Finding a target static permittivity among crystals of space group R3m

Finding which of the 9 crystals of space group R3m has a static permittivity of 6.65, within 0.30, meant calculating the candidates one after the other, which I did with PBE in Quantum ESPRESSO 7.5.

The table below lists the minimum direct gap of each candidate, taken from earlier calculations.

| candidate | minimum direct gap (eV) |
|---|---|
| AlInP2 | 1.425 |
| RbClO3 | 5.277 |
| YAlN2 | 2.392 |
| KNO3 | 3.003 |
| LiNbO3 | 3.734 |
| CsClO3 | 5.344 |
| MgAl2O4 | 4.383 |
| KClO3 | 5.189 |
| KIO3 | 2.536 |

For crystals of space group R3m, earlier results show the minimum direct gap and static permittivity mostly move in opposite directions: where the minimum direct gap is larger, the static permittivity is mostly lower. That guided the choice.

1. The search began with LiNbO3, at 24.23.
2. Being too high, the result pointed to a crystal with a larger minimum direct gap. That was CsClO3, at 5.344 eV, with a result of 6.60.

That matches 6.65, so this crystal is the one the search was after.